**Search over pressure for a prescribed minimum direct gap of AlInCdTe4 (I-4)**

Using GPAW with PBEsol, we determined which pressure brings the minimum direct gap of AlInCdTe4 (I-4) to 1.137 eV, allowing a deviation of 0.010 eV. Runs are available at 0, 1, 2 and 3 GPa and at no other settings.

We began at 2 GPa, which yields 1.066 eV.

The value is too low. A further run at 3 GPa was needed to determine the direction of the trend, and gives 0.992 eV.

From the last two runs, a linear estimate puts the target at approximately 1.0 GPa. At 1 GPa, the closest available setting, the value is 1.139 eV.

As this falls within the tolerance, the search stops, having taken three runs in total.